For InWO4 (Cmmm), the biaxial strain in the (001) plane is varied until the mean nearest-neighbour distance comes within 0.0010 Å of 1.9900 Å. All runs use PET-MAD-S 1.6 in UPET. Only 0, +1, +2 and +3 % can be used as settings.

First run: 1.9987 Å at +3 %.

The last result was too high. The choice of the next setting follows from the fact that stretching a crystal usually moves its atoms apart. That setting is +2 %. It yields 1.9905 Å. This lies close enough to the target of 1.9900 Å. The search stops after two runs.